**Search over biaxial strain in the (001) plane for a target volume per atom in MnSi (P2_13)**

We looked for the biaxial strain in the (001) plane at which MnSi (P2_13) has a volume per atom of 11.147 Å³, to within 0.020 Å³, using PBEsol in GPAW. Calculations could be set up at -2.4, -1.6, -0.8 and 0 % and at no other settings.

We started at -2.4 %, which gave 10.899 Å³.

Because stretching a crystal usually gives it more volume and the last result was too low, the next setting followed directly: -0.8 %. Its run gave 11.140 Å³.

That result met the target of 11.147 Å³, and no further runs were made.